The question for InF3 (ReO3 type) is at which biaxial strain in the (110) plane its band gap reaches 5.90 eV, within 0.01 eV. We answer it with HSE06@PBE calculations in GPAW 26.7.0. Before these calculations, the structures were relaxed with a different method, PBE. The choice is restricted to the settings we can actually run, which are -3, -2, -1 and 0 %.

Our first run is at 0 %. It comes out at 5.76 eV.

Run one was already at the end of the range, and the value was too low. That leaves one direction to go, so the next run used −1 %. Result: 5.83 eV.

From the last two runs, a linear estimate lands at about −2.0 %. The closest setting we can use is −2 %. Result: 5.90 eV.

That result is within the tolerance, which wraps up the search after three runs.